# The minimum optical phonon frequency of crystals of space group I4/mmm that contain platinum and the choice of a crystal

Calculations with PBE in VASP, one candidate at a time, are to find which of 11 crystals of space group I4/mmm that contain platinum has a minimum optical phonon frequency of 83.3 cm⁻¹ within 3.0 cm⁻¹. The candidates and their known mean atomic mass are these:

| candidate | mean atomic mass (u) |
|---|---|
| Al2Pt | 83.01 |
| PtBi2 | 204.35 |
| Pt4Ru | 176.28 |
| Pd2Pt | 135.97 |
| TaAl2Pt | 107.50 |
| Ni2Pt | 104.16 |
| FePt2 | 148.67 |
| PtRu4 | 119.87 |
| Pt2Si | 139.41 |
| AlPt2 | 139.05 |
| Al6CuPt2 | 68.40 |

Earlier results for crystals of space group I4/mmm that contain platinum show that those with a higher mean atomic mass mostly have a lower minimum optical phonon frequency. The choice of candidate follows this rule.

For Pt2Si, the first candidate, the minimum optical phonon frequency comes out as 128.5 cm⁻¹. Since the result lies above the target, the next candidate should have a higher mean atomic mass. The choice is PtBi2 (204.35 u), giving 32.0 cm⁻¹. A linear estimate from the last two results places the target near a mean atomic mass of 169.83 u. The closest remaining candidate is Pt4Ru (176.28 u), which gives 62.0 cm⁻¹. A straight line through the last two results puts the target at a mean atomic mass of about 156.35 u. Of the crystals left, FePt2 comes nearest, at 148.67 u, and gives 83.9 cm⁻¹. This crystal is therefore the one sought, found after four runs.